Searching among sheets that contain selenium for a given band gap

To find a band gap of 0.726 eV, within 0.010 eV, among 8 sheets that contain selenium, we calculate the band gap of single candidates in turn, with optB88-vdW in VASP 6.6.1. For each candidate, the table lists the mean nearest-neighbour distance from earlier calculations.

```
candidate	form	mean nearest-neighbour distance (Å)
HfSeS	2 layers	2.5958
Bi2Te2Se	single layer	3.0461
TaBiSe4	single layer	2.6443
Sb2Te2Se	single layer	2.9838
WTeSe	turned 180°, Te over Se	2.6282
SiSeS	single layer	2.3964
SnSe2	3 layers	2.7549
Sc2Te2Se	single layer	2.7952
```

For sheets that contain selenium, earlier results suggest that mean nearest-neighbour distance and band gap mostly rise together. A candidate with a larger mean nearest-neighbour distance is therefore likely to have a larger band gap, and we choose accordingly. First we calculate SiSeS and find 0.680 eV. The result is below the target. We therefore try WTeSe, with a larger mean nearest-neighbour distance of 2.6282 Å, and obtain 0.725 eV. That is close enough to the target of 0.726 eV, so this crystal is our answer.